# Search over biaxial strain in the (10-10) plane for a specified mean nearest-neighbour distance of La (hcp)

This memo sets out a search for the biaxial strain in the (10-10) plane giving La (hcp) a mean nearest-neighbour distance of 3.7054 Å within 0.0030 Å, using r2SCAN calculations in the unnamed plane-wave code. The settings that can be calculated are -2.25, -1.5, -0.75 and 0 %. Values in between cannot be run.

We began at −1.5 %, which gives 3.6850 Å. With the current result too low, the search moves to −0.75 %, because stretching a crystal usually moves its atoms apart. The new value is 3.7060 Å. That lies within tolerance, and no further runs are needed.